Candidates are 10 point defects in crystals that contain antimony. Want substitution energy at 0.8 eV, within 0.1 eV. PBE+D3(BJ) in CP2K, one at a time. Below is the distance to the site's neighbours for every candidate, taken from earlier calculations.

| candidate | crystal structure | defect | mean distance to neighbours (Å) |
|---|---|---|---|
| BiSb3Te5S | R3m | Se-doped, cell of 40 atoms | 2.850 |
| In2BiSbTe6 | Cm | Cd-doped, cell of 30 atoms | 3.019 |
| Al2SbAs | P-4m2 | Ge-doped, cell of 32 atoms | 2.641 |
| In3Sb2P | P3m1 | Cd-doped, cell of 24 atoms | 2.723 |
| Al2GaSb3 | P3m1 | Sn-doped, cell of 24 atoms | 2.650 |
| Bi5Sb3 | R3m | As-doped, cell of 32 atoms | 2.850 |
| Sb4Te5Se | R-3m | Pb-doped, cell of 30 atoms | 3.107 |
| Ga3Sb2As | Imm2 | Zn-doped, cell of 30 atoms | 2.557 |
| Ga4BiSb3 | P-4m2 | Si-doped, cell of 32 atoms | 2.687 |
| Ga3SbAs2 | I-4m2 | Zn-doped, cell of 30 atoms | 2.470 |

We pick using a trend seen before in point defects in crystals that contain antimony. Those with a larger distance to the site's neighbours mostly have a lower substitution energy. The trend is not assumed beyond point defects in crystals that contain antimony.

1. Started with Ge-doped Al2SbAs. Got 1.3 eV.
2. The value is too high. With a larger distance to the site's neighbours of 2.850 Å, Se-doped BiSb3Te5S is next and gives -0.1 eV.
3. Linear estimate: distance to the site's neighbours near 2.716 Å. Nearest remaining candidate is Cd-doped In3Sb2P, at 2.723 Å. Got 0.4 eV.
4. From the last two results, a straight line points to a distance to the site's neighbours of about 2.621 Å. Ran Sn-doped Al2GaSb3 (2.650 Å): 0.8 eV.

That matches the target of 0.8 eV. This is the crystal we looked for.